**Finding the biaxial strain in the (001) plane that gives InPS4 (I-4) a target density**

You vary the biaxial strain in the (001) plane for InPS4 (I-4) until its density comes to 2.970 g/cm³ within 0.006 g/cm³. The calculations run in VASP 6.6.1 with PBE. For this task, you pick your runs from -2, -1, 0, +1 and +2 % and from nothing else.

You start at 0 % and obtain 2.910 g/cm³. So far the result is too low. We know that stretching a crystal usually lowers its density. This tells us which side to search, and the next run uses -2 %, which gives 2.967 g/cm³. The value is within the tolerance, and the search ends after two runs.